Using HSE06+D3(BJ)-ATM in the unnamed code, we calculated the band gap of one candidate at a time, looking among 13 crystals that contain gallium for a value of 1.220 eV within 0.200 eV. The structures used here had first been relaxed with a different method, r2SCAN.

The table below listed the candidates with their mean atomic mass, which was known before the search began.

```
candidate,structure,mean atomic mass (u)
NaMgGaO3,C2/c,27.50
Al10GaInAs12,Amm2,56.39
GaAl3N4,Pm,25.84
AlGaIn2AsP3,Cm,61.77
GaInTe3,R32,113.47
GaInO3,R32,46.51
AlGaIn2Sb3As,Cm,95.82
Ga3AlAs4,P-43m,66.98
GaInS3,R32,56.14
GaInO3,C2/m,46.51
Al5GaAs6,Pmm2,54.51
GaIn4P5,R3m,68.39
GaInSe3,R32,84.29
```

For crystals that contain gallium, earlier results indicated that a higher mean atomic mass mostly went with a smaller band gap. We used this to choose among the candidates.

The first candidate was NaMgGaO3, whose band gap came out as 3.978 eV. Since the last result was too high, a candidate with a higher mean atomic mass was taken. For GaIn4P5 (68.39 u), 1.290 eV was obtained. This crystal met the target within the tolerance, and the search ended after two runs.